The biaxial strain in its plane at which MnCdCl4 (single layer) reaches the wanted electron affinity

To find the biaxial strain in its plane that gives MnCdCl4 (single layer) an electron affinity of 4.01 eV (within 0.01 eV), I ran VASP with PBEsol+U at several settings. The calculations can only be done at 0, +1.2, +2.4 and +3.6 %, so those are the values to pick from.

First I tried 0 %. The result was 3.77 eV. The first run used a setting at one end of the range, and its value was too low. So only settings on one side are left. Next I tried +1.2 %. It gives 3.85 eV. A straight line through the two latest results hits the target near +3.6 %. The nearest setting is +3.6 %, and there the result was 4.00 eV. So +3.6 % does it, with 4.00 eV. In total I needed three runs.

Below is each run I described, in the same order.

\begin{tabular}{lr}
\hline
strain (\%) & electron affinity (eV) \\
\hline
0 & 3.77 \\
1.2 & 3.85 \\
3.6 & 4.00 \\
\hline
\end{tabular}